We have 12 films that contain aluminium and want the one with an electron affinity of 3.731 eV, allowing 0.050 eV. The electron affinity is calculated with r2SCAN in VASP 6.6.1 for one candidate at a time.

We start from the band gap of each candidate, which earlier calculations provide. The values are collected below.

| candidate | crystal structure | film | band gap (eV) |
|---|---|---|---|
| AlBSbN(11-20) | P3m1 | 5.1 Å | 0.29 |
| Al2SbAs(11-20) | R3m | 10.5 Å | 0.83 |
| AlInAs2(11-20) | P3m1 | 8.3 Å | 1.81 |
| AlGaIn2P4(010) | Cm | 10.0 Å | 1.40 |
| Al4GaP5(100) | Imm2 | 5.8 Å | 0.70 |
| Al7As5P2(110) | – | 14 Å, P at the surface | 1.18 |
| Al2InSb3(010) | Imm2 | 20.0 Å | 0.83 |
| AlGa2In2P5(11-20) | R3m | 7.9 Å | 1.63 |
| AlGaIn4N6(010) | Cm | 15.3 Å | 0.98 |
| Al2GaAsP2(11-20) | P3m1 | 5.9 Å | 0.70 |
| AlGa5N6(10-10) | P31m | 14.3 Å | 2.48 |
| AlGa2Sb3(100) | I-4m2 | 8.8 Å | 0.89 |

Earlier results for films that contain aluminium show that those with a larger band gap mostly have a smaller electron affinity. We use this to guide the choice.

The first candidate is Al4GaP5(100), and its electron affinity comes out as 5.043 eV.

Too high. Next is AlGa5N6(10-10), whose band gap is larger, at 2.48 eV. Its result is 3.627 eV.

The result is below the target. We therefore pick a crystal with a smaller band gap, AlGa2In2P5(11-20) (1.63 eV), and get 3.987 eV.

We need a lower result, which points to a larger band gap. AlInAs2(11-20), with 1.81 eV, gives 3.726 eV.

This is within the tolerance, so this crystal is the one we were looking for.